The aim is to identify, among 11 crystals that contain zirconium, a crystal with a shear modulus of 70.36 GPa within 2.00 GPa, calculating the shear modulus of one candidate after another with MACE-MPA-0+D3(BJ) in MACE.

Earlier calculations have already provided the mean nearest-neighbour distance of every candidate, summarised in the table that follows.

| candidate | mean nearest-neighbour distance (Å) |
|---|---|
| SrZr2PbO6 (Pmm2) | 2.17 |
| ZrTi2S6 (P-3m1) | 2.47 |
| Sr2ZrPdO6 (Fm-3m) | 2.17 |
| ZrHfO4 (I-4m2) | 2.08 |
| Mg4ZrSnO8 (P2/m) | 2.04 |
| ZrTiNi2Ge2 (P-4m2) | 2.46 |
| Zr3GeO8 (C222) | 2.00 |
| ZrSe2 (CdI2 type) | 2.69 |
| ZrNCl (Pmmn) | 2.30 |
| Ba2ZrHf3Sn2O12 (Cm) | 2.17 |
| ZrAl2PbO6 (P4/mmm) | 1.99 |

Within crystals that contain zirconium, previous results suggest that a larger mean nearest-neighbour distance usually comes with a lower shear modulus, so the mean nearest-neighbour distance serves as a guide.

The crystal ZrSe2 comes first, and its shear modulus turns out to be 23.36 GPa. The value is too low, which points to a smaller mean nearest-neighbour distance. The next choice, ZrNCl at 2.30 Å, yields 24.74 GPa. To bring the result up, a crystal with a smaller mean nearest-neighbour distance is needed, and Zr3GeO8, with a mean nearest-neighbour distance of 2.00 Å, gives 39.55 GPa. That is too low, so a crystal with a smaller mean nearest-neighbour distance is chosen next: ZrAl2PbO6, whose mean nearest-neighbour distance is 1.99 Å. It gives 120.39 GPa. The search ends here without a match. Taken together, the results so far and the rule that guided the search place the mean nearest-neighbour distance of the wanted crystal between 1.99 Å and 2.00 Å, yet none of the untried candidates falls in that range. The closest value found was that of Zr3GeO8, at 39.55 GPa.